There are 10 crystals of space group Immm to choose from. We want one with an effective hole mass of 1.2 mₑ, give or take 0.1 mₑ. We calculate one candidate at a time with PBEsol in the unnamed plane-wave code.

Below is the minimum direct gap of each candidate. These numbers are from earlier calculations.

| candidate | minimum direct gap (eV) |
|---|---|
| Sc2TeS2 | 1.08 |
| Sc2AlN3 | 1.53 |
| Hf2GeSnO8 | 1.97 |
| Sc4InN5 | 0.74 |
| Mg2SnSe3 | 0.94 |
| HfTi3O8 | 2.17 |
| SrCa2O3 | 2.83 |
| Li9Bi2Sb | 0.59 |
| Ba2SrS3 | 2.20 |
| Y2Se3 | 1.73 |

Among crystals of space group Immm, a larger minimum direct gap mostly goes with a larger effective hole mass. This is known from earlier results. It guided my choice. Our first candidate is Sc4InN5, with a calculated effective hole mass of 0.5 mₑ. Since the result is too low, we look for a larger minimum direct gap. Sc2AlN3 has 1.53 eV. Its result is 0.4 mₑ. With Sc2AlN3, we got further from the target. This does not fit the rule of thumb. The minimum direct gap is only part of the story. The search continues. Since the result is too low, we look for a larger minimum direct gap. Ba2SrS3 has 2.20 eV. Its result is 0.5 mₑ. This is too low. So we pick a crystal with a larger minimum direct gap: SrCa2O3, with 2.83 eV. It gives 1.2 mₑ. This is within the tolerance of the target. So this is the crystal we were looking for.